Using PBE in Quantum ESPRESSO, we went through 10 crystals of space group Fd-3m one candidate at a time, looking for one with a mean nearest-neighbour distance of 1.962 Å, within 0.020 Å. We start from the mean atomic mass, known in advance for all candidates:

| candidate | mean atomic mass (u) |
|---|---|
| La2Ti2O7 | 44.14 |
| Co | 58.93 |
| Sc2Ti2O7 | 27.06 |
| FeNiO2 | 36.63 |
| LiGa | 38.33 |
| Ga2Ge2O7 | 36.06 |
| Y2Ti2O7 | 35.05 |
| Ru3O4 | 52.46 |
| Y2Hf2O7 | 58.80 |
| In2Ge2O7 | 44.26 |

Among crystals of space group Fd-3m, a higher mean atomic mass has mostly gone together with a larger mean nearest-neighbour distance in earlier results. This trend guides which candidate we try next.

Calculating Ru3O4 first, we find a mean nearest-neighbour distance of 2.043 Å.

The result exceeds the target, which points to a lower mean atomic mass. We therefore take In2Ge2O7 (44.26 u) and obtain 1.973 Å.

The result falls within the tolerance, so this is the crystal the search was after.